For Y3BiSe2O4 (Amm2), the biaxial strain in the (010) plane was sought at which the density equals 6.456 g/cm³, within 0.010 g/cm³. The answer was obtained from r2SCAN calculations in VASP. No runs can be made at settings other than -1, -0.5, 0, +0.5 and +1 %.

A value of 6.499 g/cm³ was obtained from the first run, at 0 %. So far the value is too high. The next setting, +1 %, was picked on the side indicated by the fact that stretching a crystal usually lowers its density, and it gave 6.405 g/cm³.

A straight line through the last two results gives about +0.46 % for the target. The nearest available setting is +0.5 %, which gave 6.452 g/cm³. With this result the target of 6.456 g/cm³ is reached within the tolerance, and the search was ended after three runs.